Which of 10 crystals of space group C2/m has a formation energy of -1.6383 eV/atom, within 0.0500 eV/atom? Calculations with SevenNet-l3i5+D3(BJ) in SevenNet are run for one candidate at a time. The starting point is the mean nearest-neighbour distance of each candidate, taken from earlier calculations. The table lists them.

| candidate | mean nearest-neighbour distance (Å) |
|---|---|
| ScGaCu2O4 | 1.8921 |
| Zn3Bi2S2Cl8 | 2.5640 |
| HfGe3O8 | 1.9221 |
| Y6ScInN8 | 2.3805 |
| Zr3HfO8 | 2.1004 |
| ScInCu2O4 | 1.9154 |
| Hg3Bi2S2Cl8 | 2.6124 |
| Sc4InN5 | 2.2315 |
| Cd3Bi2S2Cl8 | 2.6203 |
| Li2LuBiS4 | 2.6445 |

For crystals of space group C2/m, those with a larger mean nearest-neighbour distance have mostly shown a higher formation energy in earlier results. The choice of the next candidate follows this pattern. For the first candidate, HfGe3O8, the formation energy is -2.1293 eV/atom. The result is below the target. Moving to a larger mean nearest-neighbour distance leads to Zr3HfO8, whose mean nearest-neighbour distance is 2.1004 Å. The calculation gives -3.3960 eV/atom. The rule of thumb fails for Zr3HfO8, whose result lies further from the target. Other factors besides the mean nearest-neighbour distance must play a role. The search proceeds. Since the result is too low, a candidate with a larger mean nearest-neighbour distance is chosen. Li2LuBiS4 has a mean nearest-neighbour distance of 2.6445 Å and gives -1.4319 eV/atom. A straight line through the last two results puts the target at a mean nearest-neighbour distance of about 2.5873 Å. Of the remaining candidates, Zn3Bi2S2Cl8 comes nearest, with 2.5640 Å. It gives -0.9821 eV/atom. For Zn3Bi2S2Cl8, the value moved the wrong way. The mean nearest-neighbour distance alone does not determine the result. Further candidates are examined. Since the result is too high, a candidate with a smaller mean nearest-neighbour distance is chosen. Sc4InN5 has a mean nearest-neighbour distance of 2.2315 Å and gives -1.6580 eV/atom. At -1.6580 eV/atom, the value for Sc4InN5 is close enough to -1.6383 eV/atom. The search is complete after five runs.